## Search over biaxial strain in the (001) plane for a set in-plane stress in TiTa2Nb2N5 (C2/m)

This brief seeks the biaxial strain in the (001) plane that brings the in-plane stress of TiTa2Nb2N5 (C2/m) to −2.8 GPa within 0.6 GPa, using PBE in VASP 6.6.1. Calculations are restricted to -1, -0.5, +0.5 and +1 %, with no values in between.

First run: −6.1 GPa at −1 %.
Current value: too low. As more stretching needs more tensile stress, the search turns to +0.5 %, which returns 2.9 GPa.
From the last two runs, a linear estimate places the target at roughly −0.45 %. The run at −0.5 %, the nearest setting, yields −3.0 GPa.
The result is close enough to the target, and no further runs are needed.